We look for a change in volume per atom of 0.551 %, within 0.100 %, among 12 palladium-doped crystals. The change in volume per atom is calculated with PBEsol in GPAW 26.7.0, one candidate at a time. Here is the distance to the site's neighbours of each candidate, as found in earlier calculations.

| candidate | crystal structure | defect | mean distance to neighbours (Å) |
|---|---|---|---|
| Co2NiS4 | spinel | Pd-doped, cell of 28 atoms | 2.3563 |
| Li2GaRh | F-43m | Pd-doped, cell of 32 atoms | 2.6072 |
| BaIn2AgIr | I4mm | Pd-doped, cell of 25 atoms | 2.7421 |
| CoNiSi2Ge2 | R3m | Pd-doped, cell of 24 atoms | 2.4888 |
| LiGaAg2 | Heusler | Pd-doped, cell of 32 atoms | 2.6489 |
| Cu3SbSe4 | I-42m | Pd-doped, cell of 32 atoms | 2.4425 |
| Li2ZnCdP2 | R3m | Pd-doped, +2% biaxial strain in the (0001) plane, cell of 24 atoms | 2.4896 |
| Au | fcc | Pd-doped, cell of 27 atoms | 2.8776 |
| Ga2CuAgSe4 | I-4 | Pd-doped, cell of 32 atoms | 2.4741 |
| Zr2Rh | I4/mcm | Pd-doped, cell of 24 atoms | 2.7967 |
| CoSi | P2_13 | Pd-doped, cell of 32 atoms | 2.5853 |
| Ti2Al2RhRu3 | P4/mmm | Pd-doped, cell of 32 atoms | 2.8452 |

Earlier results for palladium-doped crystals link the two properties the opposite way: a larger distance to the site's neighbours mostly comes with a smaller change in volume per atom. This holds for palladium-doped crystals, and we use it to guide the choice. The first candidate is Pd-doped Li2GaRh. Its change in volume per atom comes out as 0.663 %. This is too high, so we go to a crystal with a larger distance to the site's neighbours. That is Pd-doped BaIn2AgIr, with 2.7421 Å. Its result is -0.943 %. The result is too low. We move to a smaller distance to the site's neighbours and take Pd-doped LiGaAg2 (2.6489 Å). It gives -0.502 %. So far the results point to a window. The wanted crystal should have its distance to the site's neighbours between 2.6072 Å and 2.6489 Å. That follows from the data and from the rule we searched by. But no untried candidate sits in that window, so the search closes empty. Closest so far: Pd-doped Li2GaRh, with 0.663 %.